# Setting the maximum zone-centre phonon frequency without LO shift of NaBr (rock salt) by variation of pressure

For NaBr (rock salt), the pressure is varied until the maximum zone-centre phonon frequency without LO shift comes to 181 cm⁻¹ within 1 cm⁻¹. Method: PBEsol+D3(BJ), program: Quantum ESPRESSO. Only the settings 0, 0.5, 1, 1.5 and 2 GPa are available for calculation.

At 0 GPa, 159 cm⁻¹ is obtained.
Since the first run, at the outermost setting, came out too low, the search is confined to the settings on one side of it. The next run, at 0.5 GPa, gave 165 cm⁻¹.
The linear estimate is about 1.83 GPa. Nearest setting: 2 GPa. Result: 183 cm⁻¹.
The results at 0.5 GPa and 2 GPa bracket the target. 1.5 GPa, between them, gives 178 cm⁻¹.
The results for the neighbouring settings 1.5 GPa and 2 GPa enclose the target of 181 cm⁻¹, but neither lies within the tolerance, so no suitable setting was found. The nearer of the two is 2 GPa, which gave 183 cm⁻¹. Interpolating linearly, the target is reached at about 1.80 GPa.